**Selection of crystals that contain tungsten by bulk modulus**

Among 10 crystals that contain tungsten, one is sought whose bulk modulus equals 230.43 GPa, to within 8.00 GPa. Candidates are calculated one after another with optB88-vdW, using CP2K 2026.2.

Previous calculations have established the volume per atom of each candidate, and these values are summarized in the table.

```
candidate         volume per atom (Å³)
WSnSe2S2 (P3m1)                   22.7
WP (WC type)                      14.8
La2WS6 (R-3)                      22.3
NbWTe2Se2 (P3m1)                  25.1
WMo3S8 (Imm2)                     18.5
HfWCN (P4/mmm)                    11.1
ReWSe2S2 (P-6m2)                  19.5
W2MoSi6 (C222)                    13.8
WMoTe4 (P-6m2)                    27.3
WMoSe2S2 (P3m1)                   19.7
```

Prior results for crystals that contain tungsten suggest that the bulk modulus is mostly lower where the volume per atom is larger, and the search makes use of this relation.

The search begins with NbWTe2Se2, for which the calculation gives 40.29 GPa. The value lies below the target. The next candidate is therefore WP, with a smaller volume per atom of 14.8 Å³, and its calculation yields 231.53 GPa. The result matches the target of 230.43 GPa, so this crystal is the one sought, found after two runs.